# Tuning the volume per atom of GeSb2Te2S2 (R3m) by biaxial strain in the (0001) plane

At which biaxial strain in the (0001) plane does the volume per atom of GeSb2Te2S2 (R3m) come to 27.46 Å³, within 0.04 Å³? We answer this with calculations using rev-vdW-DF2 in VASP 6.6.1. We restrict the calculations to the settings 0, +1, +2 and +3 %, since the setup admits no others.

We begin with a run at 0 %. It gives 26.99 Å³. The current value is too low. Since stretching a crystal usually gives it more volume, the search moves to +2 %, which gives 27.47 Å³. The result meets the target of 27.46 Å³ within the tolerance, so the search stops here.